Here the candidates are 14 crystals of space group P2/m, and the target is an effective hole mass of 1.3 mₑ within 0.1 mₑ. We compute it with PBE in VASP 6.6.1 for one crystal at a time. The minimum direct gap of every candidate is already known from previous calculations. The values are collected here:

\begin{tabular}{lr}
\hline
candidate & minimum direct gap (eV) \\
\hline
HfTi3O8 & 2.0 \\
Li3AgB4C4 & 0.8 \\
BaSrAs4O12 & 3.2 \\
Sc5InN6 & 0.5 \\
HfZn4SnO8 & 1.6 \\
LuScO3 & 4.0 \\
VZn4AlO8 & 0.6 \\
Mg5ZnO6 & 3.6 \\
InAg7O4 & 1.1 \\
Y6ScInN8 & 0.5 \\
Mg5HgO6 & 1.5 \\
HfGeSn2O8 & 1.2 \\
MgCdB4C4 & 1.1 \\
Mg5CdO6 & 2.8 \\
\hline
\end{tabular}

Earlier results for crystals of space group P2/m show that those with a larger minimum direct gap mostly have a larger effective hole mass. We use this to decide which candidate to try next. The first candidate is VZn4AlO8, and its effective hole mass comes out as 0.7 mₑ. The result is below target, so Mg5HgO6, with a larger minimum direct gap of 1.5 eV, is next. It gives 1.1 mₑ. A straight line through the last two results puts the target at a minimum direct gap of about 1.9 eV. Of the crystals left, HfTi3O8 comes nearest (2.0 eV), and it gives 2.3 mₑ. A linear estimate from the last two points suggests a minimum direct gap near 1.6 eV. The closest remaining candidate is HfZn4SnO8, at 1.6 eV, which gives 1.2 mₑ. We have found the crystal we were looking for, after four runs.